### Searching crystals of space group P-1 for a target minimum direct gap

Among 12 crystals of space group P-1, we look for one with a minimum direct gap of 5.48 eV within 0.10 eV, calculating the minimum direct gap with HSE06@PBE in GPAW for one candidate at a time. Before these calculations, the crystal structures are relaxed with r2SCAN. Each candidate comes with a known mean atomic mass, collected in the table below.

| candidate | mean atomic mass (u) |
|---|---|
| Zr7P4O8 | 46.87 |
| SiGe2SnO8 | 35.00 |
| ZrHfSiGeO8 | 41.54 |
| HfSiGePbO8 | 51.20 |
| NbAlO4 | 30.65 |
| CsKTl2O2 | 102.13 |
| NbAsO4 | 38.64 |
| Zn2PHO5 | 26.97 |
| RbIn2AgBr8 | 88.52 |
| Rb4SiO4 | 48.22 |
| Li2W2O7 | 44.87 |
| BaGe2O5 | 45.32 |

Earlier results establish a rule that holds for crystals of space group P-1: as the mean atomic mass rises, the minimum direct gap mostly falls. This rule steers the search. The search starts at Zr7P4O8, whose minimum direct gap is 1.64 eV. This is too low, so we turn to a crystal with a lower mean atomic mass: NbAlO4, with 30.65 u, which gives 4.86 eV. Drawing a straight line through the two latest results, we expect the target at a mean atomic mass of about 27.53 u. We take Zn2PHO5, at 26.97 u the closest left, and obtain 5.46 eV. This crystal is the one the search looks for, so it ends here.